Search among crystals that contain germanium for a target formation energy

The task is to find which of 12 crystals that contain germanium has a formation energy of −2.279 eV/atom, within 0.080 eV/atom. The formation energy is calculated for one candidate at a time, with PBE+U in VASP 6.6.1. The following table gives the mean atomic mass of each candidate, known beforehand.

| candidate | mean atomic mass (u) |
|---|---|
| Eu2LuGe3 (Fddd) | 116.13 |
| Mn2GeO5 (Cmc2_1) | 32.81 |
| KFeGe3O8 (P-1) | 33.91 |
| VTlGe3O9 (P-6c2) | 44.09 |
| CrAgGeO4 (P6_222) | 42.36 |
| Na2MnGeO5 (P4/nmm) | 28.17 |
| MnCd2GeO5 (P4/nmm) | 48.04 |
| Ca2Cr2GeO7 (P-42_1m) | 30.73 |
| LaMnGe2O7 (Cmme) | 41.01 |
| V2Be2GeO7 (P-42_1m) | 25.38 |
| EuRh9Ge4 (I4/mcm) | 97.76 |
| CoCuGeO4 (Imma) | 37.02 |

Among crystals that contain germanium, a higher mean atomic mass mostly goes with a higher formation energy. The search uses this to pick candidates. A first calculation for CoCuGeO4 yields a formation energy of −1.514 eV/atom. This result is too high. A crystal with a lower mean atomic mass is therefore next. This is V2Be2GeO7, with a mean atomic mass of 25.38 u. It gives −2.490 eV/atom. A linear estimate gives about 27.90 u for the mean atomic mass. Among the remaining crystals, Na2MnGeO5 at 28.17 u is nearest. It gives −1.956 eV/atom. This search found no crystal that meets the target of −2.279 eV/atom. After three runs, the expected mean atomic mass lies between 25.38 u and 28.17 u. None of the candidates not yet tried has a value there. The closest result came from V2Be2GeO7, at −2.490 eV/atom.